Among 10 crystals that contain silicon, we looked for one with a minimum optical phonon frequency of 69 cm⁻¹, within 5 cm⁻¹. The minimum optical phonon frequency was calculated with PET-OMAD-S in UPET, candidate by candidate. Each candidate had a bulk modulus from previous calculations. These values are listed below.

<table>
<tr><th>candidate</th><th>bulk modulus (GPa)</th></tr>
<tr><td>BaZn2Si2 (I4/mmm)</td><td>66.26</td></tr>
<tr><td>SiC (wurtzite)</td><td>212.62</td></tr>
<tr><td>MoSiO4 (Cmmm)</td><td>276.10</td></tr>
<tr><td>Si7GeC8 (F-43m)</td><td>208.43</td></tr>
<tr><td>SiO2 (P4_32_12)</td><td>11.36</td></tr>
<tr><td>ZnSiAs2 (I-42d)</td><td>71.16</td></tr>
<tr><td>Hf2TiIrSi4 (Pm)</td><td>152.73</td></tr>
<tr><td>Ti2NbVSi8 (Amm2)</td><td>144.29</td></tr>
<tr><td>ZrSiS (P4/nmm)</td><td>130.58</td></tr>
<tr><td>VW2Si4Ge2 (C2/m)</td><td>191.90</td></tr>
</table>

Earlier results for crystals that contain silicon showed a pattern. Those with a higher bulk modulus mostly had a higher minimum optical phonon frequency. This guided the choice. First came ZrSiS. Its minimum optical phonon frequency was 130 cm⁻¹. Too high. The next candidate needed a lower bulk modulus. BaZn2Si2 had 66.26 GPa and gave 73 cm⁻¹. This was the crystal we were looking for. The search stopped.